Among 13 crystals that contain zirconium, one is sought whose density equals 4.282 g/cm³ to within 0.200 g/cm³. Candidates are calculated in turn with PET-MAD-S 1.6, using UPET 0.3.1.

The mean atomic mass is already known for each candidate and is listed below:

| candidate | mean atomic mass (u) |
|---|---|
| ZrSi4GeN8 (I-4) | 27.7 |
| ZrHfPdSi (Pm) | 101.1 |
| ZrHfTi2O8 (P-4m2) | 41.1 |
| ZrAl2 (P6_3/mmc) | 48.4 |
| Zr4Te3SeS4 (R3m) | 79.6 |
| CsRbZrF6 (P-3m1) | 47.1 |
| ZrTa5Au2 (P-4m2) | 173.7 |
| Zr10ZnCdPb6 (P-31m) | 129.6 |
| Zr2RuSi (P6_3/mmc) | 77.9 |
| ScZrNi3Ru3 (P-4m2) | 76.9 |
| Zr2Ir (I4/mcm) | 124.9 |
| ZrTaC2 (Pmm2) | 74.0 |
| Zr2HfCN2 (Cmcm) | 66.8 |

The selection is guided by a trend found earlier for crystals that contain zirconium: those with a higher mean atomic mass tend to have a higher density.

Starting with Zr2HfCN2, one obtains a density of 9.020 g/cm³. The value lies above the target. The search therefore turns to ZrSi4GeN8, whose mean atomic mass of 27.7 u is lower, and obtains 4.292 g/cm³. Its value lies within the tolerance, and this crystal is accordingly the one that was sought. The search required two runs.